## Selecting among crystals of space group P-3m1 that contain arsenic by minimum direct gap

The search covers 10 crystals of space group P-3m1 that contain arsenic for a minimum direct gap of 0.20 eV ± 0.05 eV. Each candidate is calculated separately with PBE in GPAW.

For each candidate, the mean nearest-neighbour distance is available from earlier calculations. The values are as follows.

```
candidate  mean nearest-neighbour distance (Å)
CaMg2As2                                  2.75
CaBe2As2                                  2.46
CaZn2As2                                  2.64
CaCd2As2                                  2.80
BaCd2As2                                  2.89
Zr2As2S                                   2.65
Mg3As2                                    2.69
Li2CeAs2                                  2.72
SrZn2As2                                  2.68
As2O3                                     2.15
```

The choice is guided by earlier results for crystals of space group P-3m1 that contain arsenic: where the mean nearest-neighbour distance is larger, the minimum direct gap is mostly smaller. Starting with As2O3, the calculated minimum direct gap is 1.69 eV. The value is too high. Mg3As2, whose mean nearest-neighbour distance is larger at 2.69 Å, gives 0.87 eV. To bring the value down, BaCd2As2 (mean nearest-neighbour distance 2.89 Å, so larger) is tried: 0.16 eV. This is close enough to 0.20 eV. The crystal sought has been found after three runs.